The task: find, among 11 crystals of space group Fd-3m, a crystal whose density is 5.61 g/cm³ within 0.20 g/cm³. We run r2SCAN in VASP 6.6.1, one candidate at a time.

Here is the mean atomic mass of every candidate, which we know beforehand.

```
candidate  mean atomic mass (u)
TiSi                      37.98
Ti2C                      35.91
Co                        58.93
Ge3N4                     39.13
GaSi                      48.90
CsTe2O6                   53.79
KZn                       52.24
NiGe                      65.66
As2O3                     39.57
SiO2                      20.03
NaIn                      68.91
```

Earlier results for crystals of space group Fd-3m show that those with a higher mean atomic mass mostly have a higher density. We use this to choose the next candidate.

First up is SiO2, which gives 1.97 g/cm³.

Below the target, so a higher mean atomic mass is next: GaSi with 48.90 u. Result: 4.72 g/cm³.

Drawing a line through the last two points, the target sits near a mean atomic mass of 58.24 u. Co comes closest with 58.93 u and gives 8.68 g/cm³.

The linear estimate from the last two results is a mean atomic mass of about 51.15 u. Of those left, KZn is nearest at 52.24 u: 2.83 g/cm³.

Fit a straight line to the last two results and the target falls at a mean atomic mass of roughly 55.42 u. We take CsTe2O6, with 53.79 u, and get 5.67 g/cm³.

That is close enough to 5.61 g/cm³. This crystal is the answer, and the search took five runs.